**Finding a target elastic constant C13 among crystals of four elements**

We search 11 crystals of four elements for an elastic constant C13 of 40.5 GPa, within 4.0 GPa. Each candidate is calculated in turn with PBE in the unnamed plane-wave code.

The formation energy of each candidate is known from earlier calculations. The values are listed below.

| candidate | formation energy (eV/atom) |
|---|---|
| Sc3AlInN5 (R3m) | -1.2301 |
| Li2TaNbO6 (R3) | -2.6392 |
| Nb2CrWN2 (P4mm) | -0.7534 |
| Al2Ga2Sb3As (R3m) | -0.1943 |
| Li2MnCoP2 (P-4m2) | -0.6861 |
| Mg2SiSnO6 (R3) | -2.3351 |
| LuNbSi2O8 (I-4m2) | -2.8641 |
| Al6As3P2N (P31m) | -0.5655 |
| La2FeCoSi2 (P-4m2) | -0.6445 |
| RbCa2AsSe (I-4m2) | -1.0495 |
| AlGa2SbAs2 (P3m1) | -0.2675 |

For crystals of four elements, a higher formation energy mostly goes with a lower elastic constant C13. The search uses this trend to pick candidates. AlGa2SbAs2 is calculated first. It gives 26.5 GPa. Since the result is too low, Al6As3P2N comes next. Its formation energy of -0.5655 eV/atom is lower. The calculation gives 40.3 GPa. This meets the target of 40.5 GPa, so the search ends here.